The goal here is to find, among 11 sheets that contain lead, a crystal with a band gap of 2.403 eV, within 0.100 eV. Each candidate is calculated separately with PBE+D3(BJ) in VASP 6.6.1. The table below collects the mean nearest-neighbour distance of the candidates, taken from earlier calculations.

```
candidate,form,mean nearest-neighbour distance (Å)
SiPbN2,3 layers,1.8894
SnPb3I8,2 layers,3.2213
SnPbO2,5 layers,2.2786
HgPbTeSe,single layer,2.8106
Tl2GePbTe2,single layer,2.8216
SrPbI2Br2,single layer,3.1177
MnPbI2Cl2,single layer,2.7519
PbI2,"parallel, I over Pb",3.2424
HfPbPN,single layer,2.3978
CdPbTe2,single layer,2.8948
SnPbI6,single layer,2.9459
```

In earlier results for sheets that contain lead, the mean nearest-neighbour distance and the band gap mostly rise together, so a larger mean nearest-neighbour distance points to a larger band gap. This guides the choice.

1. The first candidate is SnPbO2, with a band gap of 0.706 eV.
2. The value falls short of the target, so we go to a larger mean nearest-neighbour distance. For CdPbTe2 (mean nearest-neighbour distance 2.8948 Å), the result is 0.985 eV.
3. Since the result is below the target, we look for a larger mean nearest-neighbour distance. SnPb3I8, at 3.2213 Å, gives 2.158 eV.
4. The value lies below the target. We therefore choose a crystal with a larger mean nearest-neighbour distance, namely PbI2 (3.2424 Å), which gives 2.457 eV.

With a result this close to 2.403 eV, this crystal is the answer, found after four runs.